Among 9 point defects in crystals that contain antimony, one with a change in volume per atom of 0.947 %, within 0.100 %, is sought. Candidates are calculated one at a time with SevenNet-0 in SevenNet. Earlier calculations give the distance to the site's neighbours of each candidate, as listed in the table below.

```
candidate   crystal structure                      defect  mean distance to neighbours (Å)
InSb                 wurtzite  Si-doped, cell of 36 atoms                           2.6455
FeSb3                    Im-3  Cu-doped, cell of 32 atoms                           2.6522
Cd2Sn2Sb3P                 C2                      25% Bi                           2.9691
CoSbS                  Pmn2_1  Bi-doped, cell of 24 atoms                           2.6375
Mo3Sb7                  Im-3m  As-doped, cell of 40 atoms                           2.8640
GaAlSb2                    Pm  In-doped, cell of 24 atoms                           2.8275
GaIn3Sb4                P-43m  Hf-doped, cell of 32 atoms                           2.8169
Ga4SbAs3                 P3m1  In-doped, cell of 32 atoms                           2.6782
Al4SbAs3                 Amm2                    16.7% Ge                           2.4578
```

Since earlier results for point defects in crystals that contain antimony mostly pair a larger distance to the site's neighbours with a larger change in volume per atom, the search is steered accordingly. The calculation for In-doped GaAlSb2, taken first, yields 1.639 %. Too high. Moving to a smaller distance to the site's neighbours, the next candidate is Hf-doped GaIn3Sb4 (2.8169 Å), which gives 1.133 %. Since the result is too high, In-doped Ga4SbAs3 is taken next, with its smaller distance to the site's neighbours of 2.6782 Å. It gives 1.614 %. Contrary to the rule of thumb, In-doped Ga4SbAs3 lies further from the target, which shows that the distance to the site's neighbours does not decide alone. The search continues. Since the result lies above the target, the next candidate should have a smaller distance to the site's neighbours. The choice is Bi-doped CoSbS (2.6375 Å), giving 1.016 %. The crystal sought is thus found, its value meeting the target of 0.947 % within the tolerance.